Among 11 crystals that contain oxygen, we seek one whose density is 4.35 g/cm³, within 0.20 g/cm³. Calculations with PBE in the unnamed plane-wave code check the candidates one at a time. For each candidate, the table shows its known mean atomic mass.

```
candidate     structure  mean atomic mass (u)
MgZnO4            F-43m                    26
Hg2O       antifluorite                   139
GdO4               R-3m                    44
TiRu3O8            Immm                    40
Mg2O             P6/mmm                    22
NaAl2O3              Cm                    21
Si3O           P6_3/mmc                    25
Ag3IO             Pm-3m                    93
Cd3O               Cmmm                    88
Al2W2O           P6/mmm                    88
Ga2O3              R-3c                    37
```

Earlier results for crystals that contain oxygen show a pattern. Those with a higher mean atomic mass mostly have a higher density. This guides the choice of the next candidate.

First up is Hg2O, with a density of 12.34 g/cm³. To bring the value down, we need a lower mean atomic mass. Ga2O3 has 37 u and gives 6.19 g/cm³. The result is above the target. We turn to a crystal with a lower mean atomic mass: NaAl2O3, at 21 u. Its result is 2.26 g/cm³. Draw a straight line through the last two points. It reaches the target at a mean atomic mass of roughly 30 u. MgZnO4, at 26 u, is the closest match left. It gives 2.47 g/cm³. So the search comes up empty. The wanted mean atomic mass should sit between 26 u and 37 u. That follows from the results so far and from the rule that guided the search. But none of the remaining candidates lies in that range. The closest was Ga2O3, with 6.19 g/cm³.